# Selection of a crystal with a given maximum zone-centre phonon frequency without LO shift from a set of crystals that contain indium

A maximum zone-centre phonon frequency without LO shift of 150.68 cm⁻¹, within 20.00 cm⁻¹, is sought among 12 crystals that contain indium. For this purpose, the candidates are calculated individually with the unnamed code at the r2SCAN level. The following table lists the mean nearest-neighbour distance of the candidates as determined in earlier calculations.

| candidate | structure | mean nearest-neighbour distance (Å) |
|---|---|---|
| Y3InN4 | R-3m | 2.41 |
| LiInS2 | I-42d | 2.45 |
| In2AsP | Pm | 2.58 |
| GaIn2Cu3O6 | C2/m | 1.91 |
| GaIn3Te4 | Cmmm | 3.07 |
| AlGaIn2AsN3 | Cm | 2.06 |
| InI | Cmcm | 3.22 |
| Al5InSb6 | C222 | 2.69 |
| Ga3InAs4 | Amm2 | 2.48 |
| GaIn2N3 | I-4m2 | 2.07 |
| InCuSe2 | I-42d | 2.47 |
| InCuAu2 | I4/mmm | 2.84 |

The choice of the next candidate was guided by earlier results for crystals that contain indium, according to which the maximum zone-centre phonon frequency without LO shift mostly falls as the mean nearest-neighbour distance rises.

A first calculation is performed for LiInS2 and yields a maximum zone-centre phonon frequency without LO shift of 373.07 cm⁻¹. With the result above the target, InCuAu2 is selected next for its larger mean nearest-neighbour distance of 2.84 Å. This yields 155.66 cm⁻¹. This is within the tolerance of the target, 150.68 cm⁻¹, and this crystal is therefore identified as the one sought. The search ended after two runs.